The task is to find, among 11 crystals that contain hafnium, a crystal whose mean nearest-neighbour distance is 2.2424 Å within 0.0100 Å. We use SevenNet-l3i5 in SevenNet and calculate one candidate after the other.

The table below lists the mean atomic mass of each candidate, which is already known.

| candidate | structure | mean atomic mass (u) |
|---|---|---|
| Ca3Hf4SnO12 | Im-3 | 57 |
| ZrHf2TiO8 | Amm2 | 52 |
| HfMoSiC | R3m | 79 |
| Hf2N2O | I4/mmm | 80 |
| Hf2CN | P-6m2 | 96 |
| SrHfTiPbO6 | Pmm2 | 62 |
| HfPbO3 | P4mm | 87 |
| HfTi4N5 | Immm | 44 |
| Hf2PdH2 | I4/mmm | 93 |
| Hf2CoNi3Si4 | C222 | 70 |
| Hf3Ti2W3C4 | P3m1 | 103 |

Earlier results tell us something useful here: among crystals that contain hafnium, the mean nearest-neighbour distance is mostly larger when the mean atomic mass is higher. The choice of candidates follows this trend.

We start with Ca3Hf4SnO12. Its mean nearest-neighbour distance is 2.1695 Å. We need a higher result, which points to a higher mean atomic mass. SrHfTiPbO6, with 62 u, gives 2.0811 Å. The result for SrHfTiPbO6 moved away from the target, against the rule of thumb. So the mean atomic mass is not all that counts. We continue the search. We need a higher result, which points to a higher mean atomic mass. Hf2PdH2, with 93 u, gives 2.2378 Å. This is within the tolerance, so this crystal is the one we were looking for.